For Ge2Sb4Te7Se (Cm), we look for the strain along [010] under uniaxial stress that brings the volume per atom to 31.84 Å³, within 0.01 Å³. Each run uses rVV10 in the unnamed code. We can only run calculations at -2.4, -1.6, -0.8 and 0 %, so those are the settings we have to work with.

The first run, at 0 %, gives 32.09 Å³. Right now we are too high. Here the physics helps: stretching a crystal usually gives it more volume. That points us to -0.8 %, which gives 32.01 Å³. The linear estimate from the last two runs puts the target at about -2.50 %. So we go to -2.4 %, the nearest setting we have, which gives 31.84 Å³. That falls inside the tolerance around the target, and we are done after three runs.

Here are all the runs we just went through, in the order we made them.

```
strain (%)  volume per atom (Å³)
0                          32.09
-0.8                       32.01
-2.4                       31.84
```